We looked for the biaxial strain in the (100) plane at which the mean nearest-neighbour distance of KNaMg2As2 (P4mm) comes to 2.889 Å, allowing a tolerance of 0.002 Å. Each run used PBE in VASP 6.6.1. Bear in mind that we can only look at -1.5, 0, +1.5 and +3 %, since those are the settings for which runs can be done here.

The search begins at 0 %, which gives 2.920 Å. The value so far is too high. Since stretching a crystal usually moves its atoms apart, the next setting to try is -1.5 %, which gives 2.890 Å. This is within the tolerance of the target, so the search stops here after two runs.